# Finding the pressure at which Ca2ScNbO6 (P4/mmm) reaches a target mean nearest-neighbour distance

For Ca2ScNbO6 (P4/mmm), which pressure brings the mean nearest-neighbour distance to 2.0988 Å? We accept a result within 0.0008 Å. Calculations are done with PBEsol, using Quantum ESPRESSO. The setting is limited to a fixed set. It can take 0, 1.5, 3 and 4.5 GPa, and nothing in between.

Starting at 1.5 GPa gives 2.0932 Å. So far the value is too low. Physics helps here: pressure usually brings the atoms closer together. The next run therefore uses 0 GPa and gives 2.0985 Å. The tolerance is met, and no further run is needed.